### Finding a target elastic constant C11 among crystals that contain aluminium

Calculations with PET-MAD-S 1.6+D3(BJ) in UPET, done one candidate at a time, were used to find which of 15 crystals that contain aluminium has an elastic constant C11 of 451.9 GPa, within 8.0 GPa. Each candidate already has a calculated formation energy from earlier work. These are the values:

| candidate | structure | formation energy (eV/atom) |
|---|---|---|
| Al5AsN4 | I-4 | -1.2216 |
| AlCuTe2 | P3m1 | -0.3197 |
| Al2SbAs | R3m | -0.3668 |
| Al3GaPN3 | P6_3mc | -1.0697 |
| Al2SeS | P6_3mc | -0.9255 |
| Al2GaIn2P5 | R3m | -0.5032 |
| Al4TeSe2S | R3m | -0.7351 |
| AlGa3Sb3As | R3m | -0.2792 |
| Sc2Al2InN5 | R-3m | -1.4674 |
| Al8As5P3 | R3m | -0.6351 |
| Al2SbAs | P-4m2 | -0.3757 |
| Al4TeSeS2 | P3m1 | -0.7891 |
| Al4Te2SeS | P3m1 | -0.6290 |
| Al3Ga5S8 | P3m1 | -0.9375 |
| AlGa4P5 | I-4 | -0.5580 |

For crystals that contain aluminium, previous results show a trend: higher formation energy, mostly lower elastic constant C11. The choice of candidates follows it.

1. Al4TeSe2S first: 92.6 GPa.
2. The result is too low. Sc2Al2InN5, whose formation energy is -1.4674 eV/atom and so lower, gives 450.4 GPa.

That is close enough to 451.9 GPa to be within the tolerance, so this crystal is the one sought.